We are looking for a crystal among 10 crystals of two elements whose band gap is 4.7 eV, to within 0.1 eV. Each candidate is calculated with PBE+D2 in Quantum ESPRESSO, one after the other.

We start from the formation energy of each candidate, which earlier calculations provide:

```
candidate	structure	formation energy (eV/atom)
ZrSi	P6_3/mmc	-0.1205
NiO2	P-3m1	-0.6398
NaCl	P6_3/mmc	-1.9338
MnCl2	fluorite	-0.8340
CuI	wurtzite	-0.3058
MnCl2	CdI2 type	-1.1467
Si3As4	P6_3/m	0.2500
CuI	P-3m1	-0.3154
As2O3	Fdd2	-1.1265
MoN	P6_3mc	-0.5622
```

For crystals of two elements, previous results suggest that the formation energy and the band gap tend to move in opposite directions: a higher formation energy mostly means a smaller band gap. The search makes use of this.

For the first candidate, As2O3, the result is 3.3 eV.

Too low. We therefore moved to a lower formation energy and took NaCl, with -1.9338 eV/atom. It yields 4.7 eV.

That matches the target of 4.7 eV within the tolerance, and the search ends after two runs.